Goal: among 13 crystals that contain oxygen, find one with an elastic constant C13 of 100.5 GPa, within 3.0 GPa. Elastic constant C13 is calculated one candidate at a time with PBE in CP2K. Volume per atom of the candidates, from earlier calculations:

| candidate | structure | volume per atom (Å³) |
|---|---|---|
| SrCaO2 | P-6m2 | 15.96 |
| AlAuO2 | R-3m | 11.32 |
| CaZrSeO2 | P4/mmm | 18.88 |
| BaSrHf2O6 | I-42m | 14.36 |
| ZrPbSeO2 | P4/mmm | 19.48 |
| KNaTa2O6 | P4/mmm | 12.60 |
| WO3 | P4/nmm | 14.05 |
| Ba2HfNbO6 | P4/mmm | 14.51 |
| ScGaCu2O4 | P-3m1 | 12.34 |
| Ba2ZrHfO6 | P4/mmm | 15.05 |
| Bi2SeO2 | I4/mmm | 19.52 |
| TiSnPb2O6 | P4/mmm | 13.39 |
| Lu2O3 | P-3m1 | 13.03 |

Guide for the selection: in earlier results for crystals that contain oxygen, volumes per atom and elastic constants C13 mostly move in opposite directions. Starting with BaSrHf2O6, the elastic constant C13 comes out as 89.4 GPa. This lies below the target. A crystal with a smaller volume per atom is tried next: TiSnPb2O6, at 13.39 Å³. The result is 99.4 GPa. Target met. This crystal ends the search after two runs.